### Finding the biaxial strain in the (0001) plane at which ScAlGa2O6 (R3) reaches a target density

We determine at what biaxial strain in the (0001) plane the density of ScAlGa2O6 (R3) comes to 4.957 g/cm³ within a tolerance of 0.020 g/cm³. The calculations are carried out with MACE-MPA-0 in MACE. Only the settings -3, -1.5, 0, +1.5 and +3 % are admissible in the runs, which means that the search proceeds over these values alone.

Starting at 0 %, we obtain 5.059 g/cm³. As the current result is too high and stretching a crystal usually lowers its density, the search continues on the side this indicates, with +3 %. That run gives 4.874 g/cm³.

A linear estimate based on the two latest runs puts the target near +1.7 %. Running at +1.5 %, the nearest available setting, we obtain 4.965 g/cm³. Since this falls inside the tolerance, the search ends, after three runs in total.